Finding the pressure that gives MgSe (rock salt) a target volume per atom

The task is to find the pressure that gives MgSe (rock salt) a volume per atom of 18.74 Å³, to within 0.08 Å³. The runs use PBEsol in Quantum ESPRESSO 7.5. Calculations are available only at the following settings: 0, 1.5, 3, 4.5 and 6 GPa.

The search begins at 1.5 GPa, with a result of 19.79 Å³. So far the result is too high. It is known that pressure lowers the volume per atom. The search therefore continues with 4.5 GPa and obtains 19.03 Å³.

The linear estimate from the last two runs is about 5.6 GPa. We take 6 GPa, the nearest setting available, and obtain 18.71 Å³. That falls within the tolerance, which ends the search. It took three runs in total.